# Screening of crystals of four elements for a chosen maximum zone-centre phonon frequency without LO shift

The aim is a maximum zone-centre phonon frequency without LO shift of 878.74 cm⁻¹ (within 20.00 cm⁻¹) among 10 crystals of four elements. PET-MAD-S 1.6 calculations in UPET treat one candidate at a time.

Earlier calculations give the mean nearest-neighbour distance of each candidate, as listed below.

```
candidate   structure  mean nearest-neighbour distance (Å)
K6TaNbSe8          R3                               2.7474
Zn2HgTe2S        P3m1                               2.5762
Rb2CaZnF6      P4/mmm                               2.2523
Mg2SiSnN4         I-4                               1.8847
TaWMoN3            R3                               2.1890
ZnPb4Se4S        I4mm                               2.7078
Zr2HfTiN4        Imm2                               2.2256
Rb2Sn2H5Br     P4/mmm                               2.4378
Ti3NbAl2N2       P3m1                               2.2744
LaLuV2O8        I-4m2                               1.8185
```

Within crystals of four elements, previous results link a larger mean nearest-neighbour distance mostly to a lower maximum zone-centre phonon frequency without LO shift. The next candidate is chosen with this in mind. Starting with Zn2HgTe2S yields 264.42 cm⁻¹. A smaller mean nearest-neighbour distance is needed, and Mg2SiSnN4 (1.8847 Å) is calculated next, returning 784.89 cm⁻¹. Since the value is too low, LaLuV2O8 is tried next, having a smaller mean nearest-neighbour distance of 1.8185 Å. It yields 865.05 cm⁻¹. Matching the target of 878.74 cm⁻¹, this crystal is the one sought, found after three runs.